# Tuning the band gap of GaInN2 (P-4m2) by strain along [001] under uniaxial stress

Here the strain along [001] under uniaxial stress is varied until the calculated band gap of GaInN2 (P-4m2) lies within 0.007 eV of 0.178 eV. All runs use PW91 in VASP. The available settings are -2.4, -1.2, 0 and +1.2 %, and runs at any other setting are not possible.

Starting at 0 %, the workflow obtains 0.195 eV. As the result is too high and the direction of change is not yet known, the workflow tries -1.2 % next and obtains 0.229 eV.

The previous step went in the wrong direction, so the workflow turns to +1.2 %, on the opposite side, where it obtains 0.159 eV. The search ends without a setting that satisfies the tolerance. Its best result comes from 0 %, at 0.195 eV. Since the target of 0.178 eV falls between the values for the adjacent settings 0 % and +1.2 %, a linear estimate between them puts the matching setting near +0.6 %.